**Share of S replaced by Se as a route to a target mean nearest-neighbour distance in Rb2S3N2O3 (Pm)**

Which share of S replaced by Se gives Rb2S3N2O3 (Pm) a mean nearest-neighbour distance of 1.762 Å, within 0.003 Å, is determined here by calculations with PBEsol in VASP 6.6.1. Runs could be performed at 0, 33.3, 66.7 and 100 % and at no other settings.

The first run, at 66.7 %, gives 1.771 Å.

Too high as it stands, the result leaves the direction open, so the next run is placed at 100 %. It gives 1.829 Å.

On the opposite side, at 33.3 %, the value becomes 1.764 Å, the previous step having gone the wrong way.

That result is within the tolerance, and no further runs were needed.